The task is to find, among 10 crystals of four elements, one whose shear modulus is 72.83 GPa, within 2.00 GPa. Candidates are calculated one after another with PBEsol in VASP 6.6.1.

Earlier calculations give the following values of volume per atom for the candidates:

```
candidate	structure	volume per atom (Å³)
Sc2AlBN4	P4/mmm	9.56
LiTa2AgO6	R32	11.39
In3SbAsP	P3m1	29.32
AlGaIn2Sb4	I-4	31.62
AlGaTeS2	P4_3	25.04
Mg3ZnS2O2	Cmmm	13.72
CaMg2PN	P4/mmm	16.36
Mg4ZnCdO6	P2/m	10.06
AlGa2PN2	P3m1	13.67
ScNbGe2O8	I-4m2	11.18
```

Earlier results for crystals of four elements point to a trend. A larger volume per atom mostly comes with a lower shear modulus, so we pick candidates accordingly.

1. For AlGaIn2Sb4, the first crystal calculated, the shear modulus is 25.05 GPa.
2. That's too low, so next is a crystal with a smaller volume per atom: CaMg2PN, at 16.36 Å³. It gives 70.43 GPa.
3. From the last two results, a linear estimate places the target at a volume per atom of about 15.55 Å³. Among the candidates left, Mg3ZnS2O2 with 13.72 Å³ is nearest. It gives 62.89 GPa.
4. The result for Mg3ZnS2O2 moved away from the target, against the rule of thumb, so the volume per atom is not all that counts. The search goes on. Because the result is too low, LiTa2AgO6 is calculated next. Its volume per atom of 11.39 Å³ is smaller, and it yields 72.50 GPa.

The value is within the tolerance, so the search ends with this crystal after four runs.